Task: among 14 crystals that contain nickel, find one with a maximum atomic spin moment of 1.73 μB, within 0.10 μB. Each candidate is calculated separately with PBEsol in Quantum ESPRESSO.

Known from earlier calculations, the density of states near the Fermi level of each candidate is given in the following table.

<table>
<tr><th>candidate</th><th>structure</th><th>DOS within 0.2 eV of the Fermi level (states/eV per atom)</th></tr>
<tr><td>Mn2CdNiSb2</td><td>R3m</td><td>0.5</td></tr>
<tr><td>CoNiPt2</td><td>P3m1</td><td>1.1</td></tr>
<tr><td>MnNi</td><td>CsCl type</td><td>0.8</td></tr>
<tr><td>FeNiO2</td><td>P4/mmm</td><td>0.9</td></tr>
<tr><td>MnNiTe2</td><td>R-3m</td><td>0.5</td></tr>
<tr><td>Co2Ni3</td><td>Immm</td><td>1.2</td></tr>
<tr><td>AlNi6Au</td><td>P4/mmm</td><td>1.2</td></tr>
<tr><td>FeCo2Ni</td><td>P-6m2</td><td>1.1</td></tr>
<tr><td>Fe5Ni</td><td>P-6m2</td><td>1.3</td></tr>
<tr><td>Mn2NiO3</td><td>P-3m1</td><td>1.0</td></tr>
<tr><td>MnCoNi6</td><td>P4/mmm</td><td>1.1</td></tr>
<tr><td>ZnNi3</td><td>Cu3Au type</td><td>1.0</td></tr>
<tr><td>Fe2CoNi</td><td>I-4m2</td><td>0.8</td></tr>
<tr><td>CoNiCu2</td><td>I-4m2</td><td>1.2</td></tr>
</table>

Earlier results for crystals that contain nickel show that those with a higher density of states near the Fermi level mostly have a smaller maximum atomic spin moment, and this guides the choice.

The search begins with CoNiPt2, whose maximum atomic spin moment is 2.02 μB.

Too high. A higher density of states near the Fermi level is needed, so Co2Ni3 (1.2 states/eV per atom) is next, giving 1.73 μB.

Here the search ends, since this is the crystal we wanted.